# A search among crystals of space group Cm that contain phosphorus for a given density

Among 16 crystals of space group Cm that contain phosphorus, a crystal with a density of 4.260 g/cm³, within 0.090 g/cm³, is sought. Each candidate is calculated in turn with optB88-vdW using CP2K 2026.2. Each candidate is listed below with its mean atomic mass, which is already known.

| candidate | mean atomic mass (u) |
|---|---|
| In4As3P | 89.4 |
| In3SbAsP | 95.4 |
| AlIn2AsP2 | 65.6 |
| Ca2AsP5 | 38.7 |
| Ca2As5P | 60.7 |
| Al3Ga3As4P2 | 54.3 |
| Al6Sb3As2P | 59.0 |
| Ga3In3As4P2 | 76.3 |
| Ga5SbAsPN2 | 60.4 |
| Al3B5P4N4 | 19.7 |
| Al4SbAs2P | 51.3 |
| AlIn2Sb2P | 88.5 |
| Ga5As2PN2 | 55.7 |
| In8SbAs6P | 95.1 |
| Ga5Sb2PN2 | 65.1 |
| Al5GaInAs6P | 57.1 |

Among crystals of space group Cm that contain phosphorus, those with a higher mean atomic mass have mostly had a higher density in earlier results, and the search uses this as a guide.

For AlIn2Sb2P, the first candidate, the density comes out as 4.788 g/cm³. This is above the target, so the next candidate has a lower mean atomic mass: Ga3In3As4P2, with a mean atomic mass of 76.3 u. It gives 4.877 g/cm³. The result for Ga3In3As4P2 moved away from the target, contrary to the working rule, so the mean atomic mass does not determine the outcome alone. The search continues. With the result too high, the search turns to a lower mean atomic mass. Ca2As5P, with 60.7 u, gives 4.328 g/cm³. This matches the target within the tolerance, so this crystal is the one sought.